## Selection of a crystal with a specified effective electron mass from crystals of four elements

The aim was to identify, among 11 crystals of four elements, a crystal whose effective electron mass equals 0.92 mₑ to within 0.03 mₑ. Calculations at the PBE level were run with GPAW for one candidate at a time. For each candidate, the minimum direct gap was determined in earlier calculations. These values are listed in the following table.

```
candidate,minimum direct gap (eV)
Zn5Cd3Se3S5 (Cm),1.083
Mg2TiSnO6 (P4mm),2.675
ZrHf2SiO8 (Amm2),3.690
ZnCdSn2O6 (Cm),1.077
Cs2LiSbBr6 (Amm2),0.582
In2CuSe3Br (P1),0.563
Cs2TlBiBr6 (Fm-3m),1.697
CaMgSO (Pmmm),0.628
AlGa5As4P2 (R3),0.678
BiSbAs2O10 (P-1),1.146
HfSi2SnO8 (C2),3.402
```

Among crystals of four elements, a larger minimum direct gap has mostly been found together with a larger effective electron mass in earlier results. The choice of the next candidate is guided by this.

The first candidate was Zn5Cd3Se3S5, for which an effective electron mass of 0.12 mₑ was obtained. Since the last result was too low, a candidate with a larger minimum direct gap was taken. For ZrHf2SiO8 (3.690 eV), 1.11 mₑ was obtained. A linear estimate from the last two results placed the target at a minimum direct gap of about 3.190 eV. The nearest candidate left was HfSi2SnO8 (3.402 eV), which gave 0.93 mₑ. The target of 0.92 mₑ is thus met within the tolerance, and the search is concluded after three runs.